The question is at which pressure the density of MoC (WC type) reaches 8.951 g/cm³, within 0.020 g/cm³. It is answered by calculations with PBEsol in the unnamed plane-wave code. At settings other than 0, 5, 10, 15 and 20 GPa, no runs could be done.

The first run, at 15 GPa, gives 9.163 g/cm³. The current result is too high, and pressure raises the density. This fixes the side on which the next setting is chosen. At 5 GPa the calculation gives 8.944 g/cm³. The deviation from the target is now within the tolerance, and the search is concluded.